### Biaxial strain in the (10-10) plane needed to reach a target volume per atom in YSc2Al2N5 (R3m)

For YSc2Al2N5 (R3m), the question is which biaxial strain in the (10-10) plane gives a volume per atom of 11.16 Å³, within 0.02 Å³. Calculations with PBE, run in VASP 6.6.1, are used to answer it. The data set covers the settings -0.75, 0, +0.75 and +1.5 % and no others.

We begin at 0 %, where the calculation gives 10.94 Å³. Because stretching a crystal usually gives it more volume, a result that is too low tells us which side to search on. The next run uses +1.5 % and gives 11.16 Å³. This is close enough to 11.16 Å³ to stop, after two runs in total.